### Searching films that contain niobium for a given density of states near the Fermi level

Which of 11 films that contain niobium has a density of states near the Fermi level of 0.478 states/eV per atom, within 0.030 states/eV per atom? To answer this, the candidates are calculated one at a time with PBEsol in the unnamed plane-wave code. For each candidate, the mean nearest-neighbour distance is already known from earlier calculations. The following table gives these values.

\begin{tabular}{lrrr}
\hline
candidate & crystal structure & film & mean nearest-neighbour distance (Å) \\
\hline
Ta2NbSi2Ge2C2(001) & – & 13 Å, C at the surface & 2.16 \\
NbCd3(111) & Cu3Au type & 4.9 Å & 2.80 \\
TaNb2N3(11-20) & P-6m2 & 4.4 Å & 2.09 \\
Ti3NbCN3(11-20) & R3m & 6.0 Å & 2.01 \\
TaNb3C4(11-20) & R-3m & 4.7 Å & 2.16 \\
Nb8Au(101) & I4/mmm & 6.4 Å & 2.67 \\
TaNbAsP(010) & Imm2 & 5.1 Å & 2.50 \\
Nb4CN2(100) & I-4m2 & 10.9 Å & 2.12 \\
TiNbAl2Ru4(11-20) & R-3m & 8.6 Å & 2.55 \\
TiNbCN(11-20) & R3m & 7.7 Å & 2.06 \\
NbVSi4(0001) & – & 9 Å, V at the surface & 2.48 \\
\hline
\end{tabular}

Among films that contain niobium, the mean nearest-neighbour distance and the density of states near the Fermi level mostly rise together. So a larger mean nearest-neighbour distance points to a higher density of states near the Fermi level. This guides the next choice.

The search begins with Nb8Au(101), which gives 1.154 states/eV per atom. Since this is too high, Ti3NbCN3(11-20) is chosen next. Its mean nearest-neighbour distance, 2.01 Å, is smaller. It gives 0.480 states/eV per atom. That matches the target. No further crystal needs to be checked.